The aim is a volume per atom of 12.70 Å³ for LaCo2B2 (I4/mmm), within 0.02 Å³. The strain along [001] under uniaxial stress required is searched for with PBEsol in VASP. Calculations are available for -1.5, 0, +1.5 and +3 % only.

The first calculation, at 0 %, results in 12.80 Å³. It is known that stretching a crystal usually gives it more volume. As the current value is too high, −1.5 % is run next and gives 12.69 Å³. This is within the tolerance, and the search is ended.